The aim was a band gap of 1.235 eV for SiGe (zinc blende), within 0.050 eV, by adjusting the thickness of a hydrogen-capped film with (110) faces. All runs were PBE+D2 calculations in Quantum ESPRESSO 7.5. The structures had already been relaxed with r2SCAN before any of these calculations. The set-up only allows runs at 3.9, 5.9, 7.9 and 9.8 Å, so I can't check any intermediate values.

I started at 9.8 Å, which gave 1.086 eV.
The opening run took the setting at one limit of the range and fell short. Every remaining candidate therefore lay on one side, and 5.9 Å came next, giving 1.535 eV.
The results at 5.9 Å and 9.8 Å bracket the target, so I went to 7.9 Å, between them, and obtained 1.246 eV.
That falls within the tolerance, so no further runs were needed.